Finding a crystal with a chosen substitution energy among point defects in crystals that contain copper

We search 8 point defects in crystals that contain copper for a substitution energy of 2.0 eV, within 0.1 eV, calculating one candidate at a time with r2SCAN+D3(BJ) in the unnamed code. Here is the change in volume per atom for each candidate, taken from earlier calculations.

| candidate | crystal structure | defect | change in volume (%) |
|---|---|---|---|
| CuCSN | R3m | Sb-doped, cell of 32 atoms | 3.65 |
| Y3ScCu4 | Im-3m | Sr-doped, cell of 32 atoms | 2.47 |
| CuInS2 | I-42d | Li-doped, cell of 32 atoms | 0.68 |
| Cu3PSe4 | I-42m | Sn-doped, cell of 40 atoms | 1.83 |
| CaCu2O3 | Pmmn | Cl-doped, cell of 48 atoms | 2.34 |
| CuSbS2 | Pnma | Pt-doped, cell of 32 atoms | 1.64 |
| ScGaCu2O4 | P-3m1 | Cd-doped, cell of 32 atoms | 3.65 |
| ZnCu2SiS4 | Pmn2_1 | In-doped, cell of 32 atoms | 2.64 |

For point defects in crystals that contain copper, earlier results tell us something useful: when the change in volume per atom is larger, the substitution energy is mostly higher too. So we let the change in volume per atom steer the search.

We start with In-doped ZnCu2SiS4, and its substitution energy comes out at 1.7 eV.

Too low. We move to a larger change in volume per atom and take Sb-doped CuCSN, whose change in volume per atom is 3.65 %. It gives 2.0 eV.

Here we find it: this is the crystal we are after.